## Dependence of the mean nearest-neighbour distance of RuAs2 (Pnnm) on biaxial strain in the (001) plane

The aim is to find the biaxial strain in the (001) plane at which RuAs2 (Pnnm) has a mean nearest-neighbour distance of 2.4828 Å within 0.0030 Å, using r2SCAN calculations in the unnamed plane-wave code. Runs are available only at 0, +1, +2 and +3 %.

The first run, at +2 %, gives 2.4987 Å.

The current value is too high, and stretching a crystal usually moves its atoms apart. This points to +1 % as the next setting. It gives 2.4811 Å. The search is complete after two runs, since this value is within the tolerance.